For TaNbN2 (P-6m2), the pressure that gives a Fermi velocity of 4.72 ×10⁵ m/s, within 0.01 ×10⁵ m/s, is sought with PBEsol calculations in VASP 6.6.1. Only the settings 0, 3, 6 and 12 GPa are available for runs.

The search starts at 0 GPa and gets 4.66 ×10⁵ m/s. The first run used the extreme setting and gave a value that is too low, so only settings on one side remain. The next is 6 GPa, which gives 4.79 ×10⁵ m/s. On a straight line through the last two points, the target lies at about 2.8 GPa. A run at the nearest setting, 3 GPa, gives 4.72 ×10⁵ m/s. The result lies within tolerance, and the search is complete after three runs.